Target: a volume per atom of 13.24 Å³ for Ba2TiSnO6 (Fm-3m), with a tolerance of 0.03 Å³. We vary the pressure and calculate each case with r2SCAN in VASP. Only 0, 3, 6 and 9 GPa are possible settings for a run here.

The first calculation is at 0 GPa, and it gives 13.44 Å³. The current value is too high, and pressure lowers the volume per atom. So the next run uses 6 GPa. The result is 13.01 Å³. The linear estimate from the last two runs is about 2.8 GPa. The nearest setting we can use is 3 GPa: 13.22 Å³. That is within the tolerance, so the search stops here.